### Screening films with (010) faces for a target ionisation energy

The question is which of 14 films with (010) faces reaches an ionisation energy of 4.673 eV, within 0.090 eV. Candidates are calculated one after another using PBEsol in GPAW. The candidates, with band gap as known from earlier calculations:

| candidate | crystal structure | film | band gap (eV) |
|---|---|---|---|
| Cs2CuAuO2(010) | C2/m | 5.8 Å | 0.93 |
| TlBiCl4(010) | Cmmm | 5.1 Å | 2.30 |
| PbTe(010) | NiAs type | 11.6 Å | 0.22 |
| CdAs(010) | Pbca | 3.9 Å | 0.83 |
| Ti2N2O(010) | Cmc2_1 | 12.0 Å | 2.02 |
| CsSO2F(010) | Pnma | 9.5 Å | 4.04 |
| NaBiS2(010) | Fdd2 | 5.8 Å | 0.95 |
| ZrTiO4(010) | P2_1/m | 3.6 Å | 3.60 |
| Al4As3P(010) | Cm | 9.9 Å | 1.54 |
| Ge4TeSeS2(010) | Cm | 7.9 Å | 0.73 |
| Ge2SnC3(010) | Imm2 | 10.0 Å, H-capped | 1.83 |
| Li2ScBiS4(010) | C2/m | 3.8 Å | 2.76 |
| AlBPN(010) | Cm | 7.7 Å | 0.37 |
| Y2HfSiO7(010) | Cm | 4.6 Å | 3.28 |

Earlier results for films with (010) faces show that those with a larger band gap mostly have a higher ionisation energy. This guides the choice. First candidate: Cs2CuAuO2(010), with an ionisation energy of 2.106 eV. Since the value is too low, Y2HfSiO7(010) is tried next for its larger band gap of 3.28 eV. It gives 4.812 eV. The last two results give a linear estimate of about 3.16 eV for the band gap. Among the remaining crystals Li2ScBiS4(010) is closest, at 2.76 eV. It gives 5.692 eV. The result for Li2ScBiS4(010) moved away from the target, against the rule of thumb, so the band gap is not all that counts. The search goes on. Since the value is too high, Ge2SnC3(010) is tried next for its smaller band gap of 1.83 eV. It gives 4.282 eV. Linear estimate from the last two results: a band gap of about 2.09 eV. Next is Ti2N2O(010) (2.02 eV), the closest left, with 4.635 eV. The search ends here, with this crystal as the answer.